Finding the strain along [001] under uniaxial stress that gives AlIn (P4/mmm) the mean nearest-neighbour distance I want

The aim is to locate the strain along [001] under uniaxial stress for which the mean nearest-neighbour distance of AlIn (P4/mmm) comes to 3.132 Å within 0.002 Å, using PBE in CP2K 2026.2. The calculations can only be done at 0, +1.5, +3 and +4.5 %, not at values in between.

The first run, at +1.5 %, gives 3.144 Å.

Because stretching a crystal usually moves its atoms apart, a result that is too high points toward 0 %. Running that setting gives 3.133 Å.

That falls within the tolerance, so no further runs are needed.